To locate the pressure at which Cs2Se (P6_3/mmc) attains a band gap of 2.81 eV within 0.02 eV, we performed HSE06@PBE calculations in GPAW at several settings. The crystal structures were taken from an earlier relaxation with PBE. Only the settings 0, 0.5, 1 and 2 GPa are admissible in the runs, which means that the search proceeds over these values alone.

At 0 GPa, the starting point of the search, the result is 2.70 eV. With the first run placed at the outermost setting and its result below the target, every remaining candidate lies on one side. The next step is 0.5 GPa, and it gives 2.82 eV. The target of 2.81 eV is thus met within the tolerance, which concludes the search. An interpolation between the calculated points indicates that the value would equal 2.81 eV at roughly 0.458 GPa.